## Which of the crystals of space group Cm has the wanted minimum direct gap

Problem: which of 13 crystals of space group Cm has a minimum direct gap of 0.7 eV, within 0.1 eV? I calculate the minimum direct gap with LDA in VASP, one candidate at a time. The table below shows the mean nearest-neighbour distance for every candidate, taken from earlier calculations.

| candidate | mean nearest-neighbour distance (Å) |
|---|---|
| In2IBr | 3.065 |
| Sc2SiGeO7 | 1.743 |
| MgZn2S3 | 2.315 |
| AlIn3N4 | 2.006 |
| AlGaIn2O6 | 1.911 |
| SiGeN2O | 1.702 |
| Mg2Zn3O5 | 1.948 |
| ScAlN2 | 1.980 |
| Cd6TeSe5 | 2.620 |
| AlIn3As4 | 2.527 |
| ZnCd3Te4 | 2.693 |
| GaInTe3 | 2.733 |
| AlIn3P4 | 2.439 |

Earlier results for crystals of space group Cm show that those with a larger mean nearest-neighbour distance mostly have a smaller minimum direct gap. I use this to choose the next candidate.

1. I begin with Mg2Zn3O5 and get a minimum direct gap of 1.6 eV.
2. The value is too high, so the next candidate is MgZn2S3, with a larger mean nearest-neighbour distance of 2.315 Å. It yields 2.3 eV.
3. With MgZn2S3 I went further from the target, contrary to the rule of thumb. The mean nearest-neighbour distance alone does not decide the matter, and I go on. To bring the value down I need a larger mean nearest-neighbour distance, so I calculate GaInTe3 (2.733 Å) and find 0.4 eV.
4. Linear estimate: a mean nearest-neighbour distance of about 2.667 Å. Among the remaining crystals ZnCd3Te4 is closest, with 2.693 Å, and I find 0.7 eV.

The result is within the tolerance, so this is the crystal I wanted.